Finding a crystal among crystals of two elements that has the wanted maximum zone-centre phonon frequency without LO shift

Which of these 13 crystals of two elements has a maximum zone-centre phonon frequency without LO shift of 364 cm⁻¹, within 10 cm⁻¹? The maximum zone-centre phonon frequency without LO shift is calculated with r2SCAN+D3(BJ) in VASP 6.6.1, one candidate at a time.

Here is the volume per atom for each candidate, taken from earlier calculations.

| candidate | volume per atom (Å³) |
|---|---|
| MgTe (R-3m) | 32.799 |
| Bi2S3 (R-3m) | 26.083 |
| KI (rock salt) | 43.212 |
| BSe (P-3m1) | 16.219 |
| WSe2 (P6_3/mmc) | 20.542 |
| SnS2 (P6_3mc) | 22.903 |
| PtO2 (CdI2 type) | 11.501 |
| CuN2 (fluorite) | 8.858 |
| InP (zinc blende) | 25.377 |
| SiCl3 (C2/m) | 28.259 |
| VS2 (P6_3/mmc) | 17.432 |
| TiTe2 (R3m) | 27.525 |
| TiSe2 (R3m) | 21.996 |

Earlier results for crystals of two elements show that those with a larger volume per atom mostly have a lower maximum zone-centre phonon frequency without LO shift. This helps decide which candidate to try next.

We start with BSe, which gives 1043 cm⁻¹.

That is too high, so next comes a crystal with a larger volume per atom: KI, at 43.212 Å³. It gives 109 cm⁻¹.

A linear estimate from the last two results points to a volume per atom of about 35.842 Å³. The closest remaining candidate is MgTe, at 32.799 Å³, and it gives 261 cm⁻¹.

A straight line through the last two results puts the target at a volume per atom of about 25.743 Å³. Of the crystals left, Bi2S3 comes nearest (26.083 Å³) and gives 271 cm⁻¹.

Too low. We move to a smaller volume per atom and try SnS2 (22.903 Å³), which gives 364 cm⁻¹.

So this is the crystal we were looking for.